### Control of volume per atom in SnSe2 (CdI2 type) by biaxial strain in the (0001) plane

We determine the biaxial strain in the (0001) plane at which the volume per atom of SnSe2 (CdI2 type) reaches 26.1 Å³ to within 0.1 Å³, using r2SCAN+rVV10 calculations in VASP 6.6.1. The settings considered here are limited to -1, 0, +1 and +2 %.

An initial run at 0 % yields 26.4 Å³.

The present value is too high. Because stretching a crystal usually gives it more volume, the appropriate next setting is -1 %, and this yields 26.1 Å³.

This value meets the target within the tolerance, and no further calculations are required.